### Screening films with (11-20) faces by ionisation energy

Calculations with r2SCAN+D3(BJ) in the unnamed plane-wave code are run on one candidate at a time to find which of 8 films with (11-20) faces has an ionisation energy of 6.069 eV, within 0.040 eV. Structural relaxation was done in a separate, earlier step with PBE, and the values here were computed on the resulting structures.

The table below shows the band gap of every candidate, as known from earlier calculations.

```
candidate	crystal structure	film	band gap (eV)
ZnHg4S5(11-20)	R3m	8.3 Å	1.180
AlGaIn2N4(11-20)	P3m1	8.4 Å	1.097
In4CdAs4S(11-20)	R3m	6.5 Å	0.964
GdYSb2(11-20)	R-3m	4.4 Å	0.738
Ga4SbAsP2(11-20)	R3m	10.2 Å	0.917
Zn2Cd2Te3Se(11-20)	R3m	11.1 Å	1.673
Zn3CdO4(11-20)	P3m1	5.0 Å	1.635
GaInAsN(11-20)	R3m	5.6 Å	0.298
```

In earlier results for films with (11-20) faces, a higher ionisation energy mostly appears together with a larger band gap, and the search used this relation to decide which candidates to calculate.

Calculating ZnHg4S5(11-20) first yields an ionisation energy of 5.950 eV. Since the value lies below the target, the search moves to a larger band gap and takes Zn3CdO4(11-20) (1.635 eV), which yields 6.070 eV. With this the search ended, since this crystal meets the target of 6.069 eV, after two runs in total.